# Finding a crystal with a given bulk modulus among crystals that contain aluminium

Which of 11 crystals that contain aluminium has a bulk modulus of 86 GPa, within 6 GPa? We calculated the bulk modulus with PBEsol in the unnamed code, one candidate at a time. For each candidate, the formation energy is known from earlier calculations, as shown in the following table.

```
candidate           formation energy (eV/atom)
Al2Ag2SeS3 (C2)                        −0.7162
AlIn3N4 (P-43m)                        −0.3206
Al3NiRhIr (P4mm)                       −0.8862
AlGaInAs3 (P6_3mc)                     −0.2796
Al7Ag (Cmmm)                           −0.0061
Al4PN3 (P-43m)                         −0.9632
Nb4AlSiN2 (P-6m2)                      −0.8195
Sc6AlN7 (C2/m)                         −1.9203
Al7Cd (P4/mmm)                          0.0608
Al2CuAgTe4 (I-42m)                     −0.2755
Sc3AlCu2 (P4/mmm)                      −0.3419
```

Earlier results for crystals that contain aluminium show that those with a higher formation energy mostly have a lower bulk modulus. We used this to guide the choice.

The first candidate is Al7Cd. Its bulk modulus is 75 GPa.

The value is too low. The next candidate, Al7Ag, has a lower formation energy of −0.0061 eV/atom and gives 87 GPa.

This crystal meets the target of 86 GPa, and the search ends.